Selecting a crystal by elastic constant C12 from a set of crystals that contain indium

Which of 11 crystals that contain indium has an elastic constant C12 of 95.03 GPa, to within 3.00 GPa? We calculate the elastic constant C12 for one candidate at a time, using CHGNet 0.3.0 in the chgnet package. From earlier calculations we have the mean nearest-neighbour distance for each candidate. These values are shown below.

| candidate | structure | mean nearest-neighbour distance (Å) |
|---|---|---|
| MnIn2F4 | I4/mmm | 2.2094 |
| InAlSb2 | P3m1 | 2.7477 |
| LuIn3 | Cu3Au type | 3.2585 |
| InN | wurtzite | 2.1866 |
| In2O3 | R-3c | 2.1532 |
| GaInAs2 | P3m1 | 2.5436 |
| SrIn2As2 | P6_3/mmc | 2.8623 |
| BaIn2As2 | P6_3/mmc | 2.9043 |
| CrIn6O12 | R-3 | 2.0326 |
| TaInO3 | R32 | 2.1100 |
| GaInN2 | P3m1 | 2.0144 |

Earlier results for crystals that contain indium show that mean nearest-neighbour distance and elastic constant C12 mostly move in opposite directions, so that a larger mean nearest-neighbour distance tends to go with a smaller value of elastic constant C12. We use this to guide the choice among the candidates.

1. The first candidate is LuIn3, and its elastic constant C12 comes out as 55.19 GPa.
2. The value lies below the target, so the next candidate should have a smaller mean nearest-neighbour distance. We take SrIn2As2, with 2.8623 Å, and obtain 22.53 GPa.
3. The step to SrIn2As2 went against the rule of thumb and away from the target. The mean nearest-neighbour distance alone does not settle the matter, so we go on. Since the result is too low, we choose TaInO3, whose mean nearest-neighbour distance of 2.1100 Å is smaller. The calculation gives 95.68 GPa.

The result meets the condition, so this is the crystal sought, found after three runs.